We searched 12 rhenium-doped crystals for a maximum gap near the Fermi level of 0.49 eV (within 0.01 eV). The maximum gap near the Fermi level of each candidate was computed in turn with PBE+D3(BJ) in VASP.

We start from the distance to the site's neighbours values of the candidates, which earlier calculations have already provided.

```
candidate    crystal structure                                                              defect  mean distance to neighbours (Å)
MoS2                  P6_3/mmc                                          Re-doped, cell of 24 atoms                            2.389
W2SeS3                    Pmm2                                          Re-doped, cell of 24 atoms                            2.400
WMoSe2S2                 P-6m2                                          Re-doped, cell of 24 atoms                            2.395
MoSeS                    P-3m1  Re-doped, −3% biaxial strain in the (0001) plane, cell of 24 atoms                            2.449
WMoS4                    P-6m2  Re-doped, −1% biaxial strain in the (0001) plane, cell of 24 atoms                            2.389
Mo4SeS7                   P3m1                                          Re-doped, cell of 48 atoms                            2.457
Mo4Te3Se2S3               P3m1                                          Re-doped, cell of 36 atoms                            2.609
W3MoSe7S                  P3m1                                          Re-doped, cell of 36 atoms                            2.524
Mo2TeS3                   Imm2                                          Re-doped, cell of 24 atoms                            2.588
WMo3S8                    Pmm2                                          Re-doped, cell of 24 atoms                            2.389
Mo2Se3S                   P3m1                                          Re-doped, cell of 24 atoms                            2.518
WSeS                    P6_3mc                                          Re-doped, cell of 24 atoms                            2.468
```

For rhenium-doped crystals, earlier results indicate that the maximum gap near the Fermi level is mostly smaller where the distance to the site's neighbours is larger. We rely on this when choosing candidates.

The search starts with Re-doped Mo4Te3Se2S3, which gives 0.21 eV.

Since the value is too low, the next candidate should have a smaller distance to the site's neighbours. We chose Re-doped MoSeS, with 2.449 Å, and found 0.49 eV.

That result lies within the tolerance, which makes this crystal the one sought. The search took two runs in total.